Finding the share of Ti replaced by Hf that gives Ti2SiGe (Pmmm) the right density of states near the Fermi level

The aim here is to find the share of Ti replaced by Hf at which the density of states near the Fermi level of Ti2SiGe (Pmmm) reaches 0.57 states/eV per atom, within 0.01 states/eV per atom. Calculations with PBEsol in VASP provide the answer. Because runs can only be performed at 0, 25, 50, 75 and 100 %, the question comes down to choosing among these settings.

At 75 %, the opening run comes out at 0.53 states/eV per atom. This result is below the target, and one run alone cannot show which way the setting should move, so the next run is made at 25 %, giving 0.61 states/eV per atom. On a linear estimate, the target lies at about 50 %. The nearest setting that can be used is 50 %, and it gives 0.57 states/eV per atom. This result is close enough to the target of 0.57 states/eV per atom, and the search stops.